## Search among crystals of space group Cm for a prescribed minimum direct gap

The search covers 17 crystals of space group Cm, with the aim of finding a minimum direct gap of 1.9 eV (tolerance 0.1 eV). Candidates were calculated one after another with r2SCAN in VASP. Structural relaxation was carried out beforehand with PBE. For all candidates, the mean atomic mass is already known and is given in the following table.

| candidate | mean atomic mass (u) |
|---|---|
| KScZn2F8 | 30.6 |
| Tl6SbAsO6 | 108.5 |
| Al3Ga3In2N8 | 39.5 |
| AlGa4P5 | 46.1 |
| AlGa4As5 | 68.0 |
| ZrHfGe2O8 | 45.2 |
| MgZnO2 | 30.4 |
| YSc2AlIn2N6 | 43.3 |
| ScGaIn2N4 | 50.0 |
| AlGaIn2Se6 | 80.0 |
| Si4Ge3Sn | 56.1 |
| Si13Ge3 | 36.4 |
| SnPb4Te2Se3 | 144.0 |
| YAlO3 | 32.8 |
| ZrHf2SiO8 | 50.4 |
| Al2B2PN3 | 18.6 |
| Al3GaIn2N6 | 38.7 |

For crystals of space group Cm, earlier results indicate that the minimum direct gap tends to be smaller when the mean atomic mass is higher. This was used to select the next candidate.

The first candidate is Si13Ge3, with a minimum direct gap of 0.8 eV. This is below the target, so a crystal with a lower mean atomic mass was chosen next: Al2B2PN3, whose mean atomic mass is 18.6 u. It gives 2.0 eV. The result matches the target of 1.9 eV within the tolerance, so this is the crystal sought.